**Target ionisation energy: a search among films that contain phosphorus**

The question is which of 13 films that contain phosphorus has an ionisation energy of 5.99 eV, within 0.05 eV. We calculate the ionisation energy one candidate at a time with r2SCAN in VASP 6.6.1.

For each candidate, the band gap from earlier calculations is listed below.

| candidate | crystal structure | film | band gap (eV) |
|---|---|---|---|
| GaP(11-20) | wurtzite | 7.7 Å | 2.03 |
| YPO4(110) | I4_1/amd | 4.9 Å | 5.07 |
| GaIn3P4(010) | Cm | 8.1 Å | 1.96 |
| Ba2PCl(11-20) | R-3m | 4.6 Å | 1.66 |
| AlGa3PN3(010) | Cm | 5.0 Å | 1.70 |
| Al5As3P2(100) | I-4m2 | 4.0 Å | 2.41 |
| Cd2PI(11-20) | P3m1 | 8.7 Å | 1.68 |
| In3P2N(11-20) | P3m1 | 7.9 Å | 0.95 |
| GaIn2AsP2(010) | Imm2 | 6.1 Å | 0.78 |
| AlGaInP3(010) | Cm | 5.9 Å | 0.91 |
| MgGeP2(110) | I-42d | 6.1 Å | 0.78 |
| Al4SbAs2P(11-20) | P3m1 | 6.1 Å | 0.99 |
| In3SbAsP(100) | Imm2 | 10.9 Å | 0.78 |

For films that contain phosphorus, earlier results point to a trend: the band gap and the ionisation energy mostly rise together. So a larger band gap suggests a higher ionisation energy, and we pick accordingly. First up is GaIn3P4(010), with an ionisation energy of 5.62 eV. That is too low, so we move to a crystal with a larger band gap: Al5As3P2(100), at 2.41 eV. It gives 5.99 eV. This is the crystal we were looking for, so the search stops after two runs.